### Finding a wanted band gap among crystals that contain zirconium

The task is to find, among 13 crystals that contain zirconium, a crystal whose band gap is 3.958 eV to within 0.100 eV. I run PBEsol calculations in ABINIT for one candidate after another.

Earlier calculations give the formation energy of each candidate, listed in the table below.

```
candidate	structure	formation energy (eV/atom)
ZrHf5N6	P2/m	-1.95
ZrHfO4	Pc	-3.56
SrZrSi2	Amm2	-0.49
ZrTi2Pb3O9	P4mm	-2.42
ZrWN	P3m1	-0.78
Zr3Si3N8	C2	-1.29
ZrHfSe4	Pc	-1.25
Zr3Si5Ge4C4	Pm	-0.06
BaSr2ZrTi2O9	P-3m1	-3.27
ZrSnS4	Cmmm	-0.88
ZrTiO4	Pc	-3.32
ZrCoSb	half-Heusler	-0.82
Zr3HfS8	P-43m	-1.42
```

Within crystals that contain zirconium, the earlier data show that a higher formation energy usually means a smaller band gap. This guides which crystal I look at next.

The first candidate is Zr3Si3N8. Its band gap comes out as 1.531 eV.

The result lies below the target. Next I take ZrHfO4, with a lower formation energy of −3.56 eV/atom, and obtain 3.925 eV.

That matches the target of 3.958 eV, and I stop after two runs.